Question: which of 12 crystals of four elements has a formation energy of -1.9262 eV/atom, within 0.1000 eV/atom? We calculate the formation energy one candidate at a time, using r2SCAN in VASP. The mean nearest-neighbour distance of every candidate is already known from earlier calculations. Here they are.

```
candidate	mean nearest-neighbour distance (Å)
AlSn2BiO6 (Fm-3m)	2.102
Hf2WSiO8 (Pm)	1.922
AlGa3SbAs3 (Cm)	2.475
ZrHfTi2N4 (C2/m)	2.177
HfTiNb2Si8 (P2)	2.560
CoCu2GeTe4 (I-42m)	2.565
In2NiCu2Ag3 (R3m)	2.629
K2CuPbCl6 (Fm-3m)	2.699
LaNbPb2O6 (Pmm2)	2.083
TiCr3Mo4N8 (P3m1)	2.093
Sr3HfTiO7 (I4mm)	2.133
TiCdCu2Se4 (I-42m)	2.449
```

Earlier results for crystals of four elements show a trend. Those with a larger mean nearest-neighbour distance mostly have a higher formation energy. We use this to guide the choice. First up is AlGa3SbAs3, with a formation energy of -0.4094 eV/atom. The result is above the target. The next candidate should have a smaller mean nearest-neighbour distance. We take Sr3HfTiO7, whose mean nearest-neighbour distance is 2.133 Å, and get -3.5077 eV/atom. Too low. We move to a larger mean nearest-neighbour distance and try TiCdCu2Se4 (2.449 Å). The result is -0.7013 eV/atom. Above target. The next choice is ZrHfTi2N4, with a smaller mean nearest-neighbour distance of 2.177 Å. Its result is -1.9506 eV/atom. This is the crystal the search was after. It took four runs to find it.